Searching crystals that contain lead for a target formation energy

Using PBEsol in VASP 6.6.1, I calculate the formation energy of 10 crystals that contain lead one at a time until one gives -1.73 eV/atom within 0.06 eV/atom. The volume per atom of each candidate is known from earlier calculations and is listed below.

```
candidate     structure  volume per atom (Å³)
SrPbO2             Pma2                17.379
Sn2Pb6Te5Se3       Amm2                30.945
MgSn2PbO6        P4/mmm                13.094
CaSn2PbO6          Amm2                13.152
TaPb2BiO6          Pmm2                16.683
NaLaPb2O6          Amm2                15.083
Cd4Pb2Se3S3        P3m1                29.396
ZnPbS2               Cm                24.232
TiSn2Pb3O9           Pm                13.368
TiNbPb2O6          Amm2                12.723
```

In earlier results for crystals that contain lead, the formation energy mostly rises with the volume per atom, so a larger volume per atom points to a higher formation energy. I picked candidates on that basis.

Starting with Cd4Pb2Se3S3, I obtain a formation energy of -0.47 eV/atom.

Too high, so next comes TaPb2BiO6 with a smaller volume per atom of 16.683 Å³, giving -1.74 eV/atom.

It matches the target of -1.73 eV/atom, so the search ends with this crystal.